Sought is the biaxial strain in the (0001) plane at which GaInSbP (P3m1) has a volume per atom of 27.220 Å³, within 0.030 Å³. Calculations with r2SCAN+D3(BJ) in GPAW 26.7.0 are used. Only -0.5, 0, +0.5 and +1 % are supported as settings for new runs.

A first run is made at 0 %, giving 26.797 Å³. It is known that stretching a crystal usually gives it more volume. With the current value too low, +1 % was therefore chosen next, and 27.224 Å³ was obtained. Since the target is reached within the tolerance, the search is complete.